Calculations with PBEsol in VASP seek the shear strain between [001] and [110] at which the mean nearest-neighbour distance of Sr2NiMoO6 (Fm-3m) equals 2.0851 Å, within 0.0006 Å. Calculations are available only at 0, +1.5, +3 and +4.5 %.

A first calculation at +4.5 % yields 2.0806 Å.

A result that is too low at an extreme setting leaves settings on one side only. The search therefore continued with +1.5 %. This run gave 2.0866 Å.

The results at +1.5 % and +4.5 % lie on either side of the target. So +3 % is tried next. It gives 2.0834 Å.

The results for +1.5 % and +3 % lie on either side of the target of 2.0851 Å. These two settings are neighbours, so no setting between them is available. Neither result is within the tolerance. The nearer one is +1.5 %, at 2.0866 Å. A straight line between them gives about +2.2 %.

The table below lists all runs described above, in the order in which they were made.

```
strain (%)  mean nearest-neighbour distance (Å)
4.5                                      2.0806
1.5                                      2.0866
3                                        2.0834
```